The minimum optical phonon frequency of 9 crystals of three elements is calculated one candidate at a time, with BLYP+D3 in SIESTA 5.4.2, until one reaches 37 cm⁻¹ within 1 cm⁻¹. Values of the volume per atom, taken from earlier calculations, are listed for all candidates.

```
candidate	volume per atom (Å³)
MgCdCl4 (C2/m)	23.72
Sr2I3Br (P3m1)	43.54
Zn5TeC2 (P-62m)	16.89
Ca2I3Br (P3m1)	38.91
Al2InBi3 (P3m1)	36.00
GaInSb2 (P3m1)	33.94
ZnCdCl4 (C2/m)	23.08
ZnCd2Te3 (Cm)	33.77
CdHgCl4 (C2/m)	25.00
```

For crystals of three elements, earlier results link a larger volume per atom to a lower minimum optical phonon frequency in most cases. The choice follows this rule.

1. Zn5TeC2 is calculated first and gives 56 cm⁻¹.
2. This is too high, so the next candidate has a larger volume per atom: CdHgCl4, with 25.00 Å³. It gives 38 cm⁻¹.

This meets the target within the tolerance, so the search ends here with this crystal.